### Search over biaxial strain in the (0001) plane for a wanted density of Ga6PN5 (P3m1)

At which biaxial strain in the (0001) plane would the density of Ga6PN5 (P3m1) come to 5.47 g/cm³, within 0.01 g/cm³? This was determined by PET-MAD-S 1.6 calculations in UPET 0.3.1. Only the settings 0, +1, +2 and +3 % were available for the runs.

The search began at 0 %, which gave 5.71 g/cm³. At this point the result was too high. It is known that stretching a crystal usually lowers its density. The search therefore moved to +2 %, which gave 5.55 g/cm³. The last two runs, joined by a straight line, pointed to about +3.0 %. At +3 %, the closest available setting, the result was 5.47 g/cm³. The result lay close enough to the target of 5.47 g/cm³, so the search stopped here.